Calculations with r2SCAN in VASP are used to find the biaxial strain in the (11-20) plane at which the volume per atom of MoSiGe (P3_212) comes to 13.915 Å³, within 0.030 Å³. Runs are possible at -1.5, -0.75, 0, +0.75 and +1.5 %, and not at any setting in between.

The first run, at 0 %, gives 14.167 Å³.

Here the value is too high, and stretching a crystal usually gives it more volume. This points to −1.5 % as the next setting, which yields 13.855 Å³.

The runs at −1.5 % and 0 % bracket the target. The next run, at −0.75 %, gives 14.010 Å³.

No setting reaches the target of 13.915 Å³. The neighbouring settings −1.5 % and −0.75 % give results on either side of it, but neither lies within the tolerance. The closer of the two is −1.5 %, with 13.855 Å³. A straight line between the two results crosses the target at about −1.21 %.